A search of sheets that contain tellurium for a specified energy above the bulk

Using r2SCAN+rVV10 in VASP 6.6.1, the energy above the bulk is calculated for one candidate after another, in order to find which of 10 sheets that contain tellurium reaches 0.33 J/m² within 0.01 J/m².

Earlier calculations provide the layer spacing for every candidate, as shown below.

| candidate | form | layer spacing (Å) |
|---|---|---|
| WMoTe3Se | 2 layers | 7.14 |
| BiTeCl | 3 layers | 6.35 |
| Ge2BiSb3Te8 | 2 layers | 14.22 |
| PbPTe3 | 2 layers | 7.15 |
| HfTaTe4 | 2 layers | 6.84 |
| MoTeSe | 3 layers | 6.84 |
| BiSbTeSe2 | 2 layers | 9.94 |
| GeBi2Te4 | 2 layers | 14.01 |
| InTe | 3 layers | 8.97 |
| Mo2Te3S | 2 layers | 7.08 |

The choice is guided by earlier results for sheets that contain tellurium: where the layer spacing is larger, the energy above the bulk mostly takes a smaller value.

Starting with InTe, the calculated energy above the bulk is 0.23 J/m². As the value falls short of the target, the next candidate should have a smaller layer spacing. This is BiTeCl, at 6.35 Å, which gives 0.33 J/m². As this agrees with the target value of 0.33 J/m² within the tolerance, this crystal is the one sought.